# Finding a crystal with a set maximum zone-centre phonon frequency without LO shift among crystals of two elements

Using CHGNet 0.3.0 in the chgnet package, I calculate the maximum zone-centre phonon frequency without LO shift of one candidate at a time, looking among 14 crystals of two elements for a value of 490.50 cm⁻¹ within 10.00 cm⁻¹. Earlier calculations give the volume per atom of each candidate:

| candidate | structure | volume per atom (Å³) |
|---|---|---|
| NbS | NiAs type | 15.8 |
| ZrN | NiAs type | 12.2 |
| MnS | NiAs type | 17.2 |
| NbW | Cmmm | 17.1 |
| HfN | rock salt | 11.6 |
| InHg | WC type | 27.4 |
| WMo | Cmmm | 16.1 |
| ScAg | CsCl type | 20.4 |
| VGa | Cmcm | 14.3 |
| Cr2S3 | R-3 | 17.5 |
| PtGe | zinc blende | 22.5 |
| YB2 | P6/mmm | 12.2 |
| RbAu | CsCl type | 37.2 |
| LaHg | CsCl type | 30.2 |

Earlier results for crystals of two elements show that those with a larger volume per atom mostly have a lower maximum zone-centre phonon frequency without LO shift. I use this to guide the choice.

The first candidate is RbAu, and its maximum zone-centre phonon frequency without LO shift comes out as 50.82 cm⁻¹. Since the value falls short, I move to a smaller volume per atom and choose ZrN (12.2 Å³). The result is 486.06 cm⁻¹. It matches the target of 490.50 cm⁻¹, and I stop after two runs.